Searching crystals that contain palladium for a target density of states near the Fermi level

Our task is to find, among 12 crystals that contain palladium, a crystal with a density of states near the Fermi level of 1.6 states/eV per atom, within 0.1 states/eV per atom. Each candidate gets its own PBE calculation in the unnamed plane-wave code.

The table below collects the volume per atom of each candidate, as earlier calculations give it.

```
candidate	structure	volume per atom (Å³)
Ni3Pd	Fm-3m	12.236
BaPd2As2	P4/mmm	22.492
MnPd2Ge	Heusler	15.049
La3Ga2TlPd3	P-6	23.434
NaPd4Sb2	R-3m	20.341
Ni4Pd	R-3m	11.968
HfPdO3	R-3	12.863
Ca2Pd3Ge	R-3m	19.178
Sc2Pd3Ru3C2	P-4m2	14.045
TiTaPd2Si4	Pm	15.344
MgPd3	Cu3Au type	15.641
Co3Ni2Pd2	I4mm	12.265
```

If we look at earlier results for crystals that contain palladium, a larger volume per atom mostly comes with a lower density of states near the Fermi level. We choose the next candidate with that in mind.

Our first calculation, for MnPd2Ge, gives a density of states near the Fermi level of 0.5 states/eV per atom.

The result is below the target, so we go for a smaller volume per atom. With Ni3Pd, at 12.236 Å³, we get 1.6 states/eV per atom.

So this is the crystal we are looking for, and we stop after two runs.